## Crystals that contain yttrium with a specified density of states near the Fermi level

This section searches 13 crystals that contain yttrium for a density of states near the Fermi level of 0.876 states/eV per atom within 0.030 states/eV per atom, calculating one candidate after another with LDA in GPAW. Crystal structures were relaxed beforehand with PBEsol.

Values of mean atomic mass, already known for all candidates, are as follows.

| candidate | structure | mean atomic mass (u) |
|---|---|---|
| YNbCu2Si4 | P4mm | 53 |
| Y2PCl3 | P4/mmm | 53 |
| YCu5 | P6/mmm | 68 |
| Y2CuO4 | I4/mmm | 44 |
| YHfCu2Si4 | P4mm | 63 |
| SrYIr4C4 | F222 | 99 |
| Y2CoAg | P4/mmm | 86 |
| Y2Al3Cd3 | P-6m2 | 74 |
| YNbPd | I4mm | 96 |
| Y2Cd3Pb3 | P-6m2 | 142 |
| YAgSeO | R3m | 73 |
| Y2NiSiS6 | P4/mmm | 46 |
| YCo5 | P6/mmm | 64 |

The choice is guided by earlier results for crystals that contain yttrium, in which a higher mean atomic mass was mostly accompanied by a higher density of states near the Fermi level.

The first candidate is Y2CuO4, with a density of states near the Fermi level of 0.097 states/eV per atom.

The value is below the target, which calls for a higher mean atomic mass. YNbPd, at 96 u, gives 0.901 states/eV per atom.

This is the crystal sought. The search is complete after two runs.